Which of 10 films with (11-20) faces has a surface energy of 1.272 J/m², within 0.050 J/m²? I calculate the surface energy with EAM in LAMMPS 22 Jul 2025, one candidate at a time. The mean nearest-neighbour distance of each candidate is known from earlier calculations and is listed below.

| candidate | crystal structure | film | mean nearest-neighbour distance (Å) |
|---|---|---|---|
| Co2Ni2Pt(11-20) | R3m | 3.9 Å | 2.474 |
| NiPd(11-20) | WC type | 9.3 Å | 2.542 |
| Ti(11-20) | P6/mmm | 4.6 Å | 2.814 |
| CoCu2Ag(11-20) | P-6m2 | 7.8 Å | 2.509 |
| NiAg(11-20) | WC type | 8.1 Å | 2.541 |
| Ni2Cu5(11-20) | R-3m | 3.8 Å | 2.494 |
| Al2NiAg(11-20) | R3m | 8.6 Å | 2.616 |
| Ti2TaW3(11-20) | P3m1 | 9.0 Å | 2.748 |
| Al7Cu(11-20) | R-3m | 7.1 Å | 2.723 |
| Ag3Au(11-20) | R-3m | 8.8 Å | 2.782 |

The choice follows what earlier results show for films with (11-20) faces, namely that the surface energy tends to fall as the mean nearest-neighbour distance rises. My first run is for Al7Cu(11-20), and the result is 1.125 J/m². The result is below the target. Next is Al2NiAg(11-20), with a smaller mean nearest-neighbour distance of 2.616 Å, which gives 1.167 J/m². Below the target. A crystal with a smaller mean nearest-neighbour distance comes next, NiPd(11-20) with 2.542 Å, giving 1.730 J/m². I did not find a suitable crystal. Based on the results and the guiding rule, the target of 1.272 J/m² calls for a mean nearest-neighbour distance between 2.542 Å and 2.616 Å, and the candidates not yet computed all lie outside that range. Over three runs, the closest result was for Al2NiAg(11-20), with 1.167 J/m².